We search for the biaxial strain in the (010) plane that brings the band gap of TaSbP4O10 (Pc) to 1.580 eV within 0.006 eV, using PBE in the unnamed plane-wave code. The setup permits calculations at -1.5, -1, -0.5 and 0 % and at no other settings.

A first calculation at 0 % returns 1.655 eV. The search opens at the extreme end of the range, and the result there is too high. That leaves settings on one side only. We run −0.5 % next and obtain 1.627 eV. The linear estimate from the last two runs puts the target near −1.34 %. We run the closest setting, −1.5 %, and get 1.538 eV. A linear estimate from the last two results points to roughly −1.03 %, so the next run goes to −1 %, the closest available setting, and returns 1.580 eV. That result meets the tolerance, and the search ends after four runs.